### Biaxial strain in the (001) plane required for a given band gap of Rb2MnF4 (I4/mmm)

Target: a band gap of 2.076 eV for Rb2MnF4 (I4/mmm), within 0.005 eV. Variable: biaxial strain in the (001) plane. Method: PBEsol in GPAW 26.7.0. Runs are possible only at the following settings: -0.75, 0, +0.75 and +1.5 %.

The search starts at +0.75 %, which gives 2.014 eV. The result falls short of the target, and one run gives no direction. The second run, at −0.75 %, yields 2.079 eV. The result matches 2.076 eV within the tolerance. The search ends here.